**Searching crystals that contain lead for a target band gap**

For 12 crystals that contain lead, PBEsol calculations in the unnamed plane-wave code determine the band gap one crystal at a time until one matches 2.29 eV within 0.09 eV.

The table below shows the formation energy of each candidate, as found in earlier calculations.

| candidate | structure | formation energy (eV/atom) |
|---|---|---|
| ZnPbTe2 | R-3m | -0.236 |
| ScTaPb2O6 | I4/m | -2.425 |
| PbF3 | Fm-3m | -2.091 |
| Co2Sn3Pb | Fmm2 | -0.021 |
| SrTi2PbO6 | P4/mmm | -2.812 |
| ZrHf2Pb3O9 | Cm | -2.557 |
| Th3FePt2Pb3 | P-6 | -0.533 |
| Cs2GePbI2Br4 | I4/mmm | -1.249 |
| ThCu2Pb2 | P4/nmm | -0.075 |
| Pb6As3P | R-3m | 0.191 |
| HfTiPb2O6 | Pmm2 | -2.467 |
| Pb4Te2SeS | P2/m | -0.448 |

This trend holds for crystals that contain lead in earlier results: as the formation energy gets higher, the band gap mostly gets smaller. It guides which candidate comes next.

First, we calculate ZnPbTe2 and obtain 0.00 eV. To raise the value, the next candidate is ZrHf2Pb3O9, with a lower formation energy of -2.557 eV/atom. It gives 2.98 eV. A straight line through the last two results puts the target at a formation energy of about -2.020 eV/atom. Among the remaining candidates, PbF3 comes nearest (-2.091 eV/atom), and it gives 1.79 eV. A linear estimate through the last two results gives a formation energy of about -2.287 eV/atom for the target. ScTaPb2O6, at -2.425 eV/atom, comes closest among those left and yields 2.27 eV. That matches the target of 2.29 eV within the tolerance, and the search ends after four runs.